The mean nearest-neighbour distance of W2SeS3 (Cm) was to be brought to 2.4143 Å, within 0.0010 Å, by choosing the biaxial strain in the (100) plane. Each run used SevenNet-0+D3(BJ) in SevenNet. Runs were possible only at -1.2, 0, +1.2 and +2.4 %.

The search started at +1.2 %, which gave 2.4300 Å. It is known that stretching a crystal usually moves its atoms apart. Because the current value was too high, 0 % was chosen next. It gave 2.4221 Å. From a straight line through the last two points, the target lay at about -1.2 %. A run at the nearest available setting, -1.2 %, returned 2.4144 Å. The result fell inside the tolerance, so no further runs were made. The search took three runs.